Finding the strain along [001] under uniaxial stress that gives MgPbO2 (P4/nmm) a target transverse strain

For MgPbO2 (P4/nmm), the transverse strain should come to -0.042 %, within 0.008 %. Calculations with LDA in SIESTA determine the strain along [001] under uniaxial stress needed. Calculations are available only at the following settings: -1.6, -0.8, +0.8 and +1.6 %.

The first run, at -1.6 %, gives 0.079 %. So far the result is too high. It is known that a crystal that is stretched in one direction usually shrinks across it. The search therefore continues with +0.8 % and obtains -0.047 %. That falls within the tolerance, which ends the search. It took two runs in total. Exactly -0.042 % would follow at about +0.705 %, interpolated between the runs.